For MnFe5 (P2/m), we seek the biaxial strain in the (010) plane at which the strain normal to the plane equals 0.37 % within 0.07 %, using PBEsol calculations in the unnamed plane-wave code. For reference, the available settings are -1, -0.5, +0.5 and +1 %, and no others.

We begin at +0.5 %, which gives −0.36 %. The current value is too low. From physics, a crystal that is stretched in a plane usually gets thinner across it, so the search steps to −1 %. This gives 0.70 %. A linear estimate from the last two runs puts the target near −0.53 %. The closest setting that can be used is −0.5 %, and it gives 0.35 %. This lies within the tolerance, so the search ends after three runs.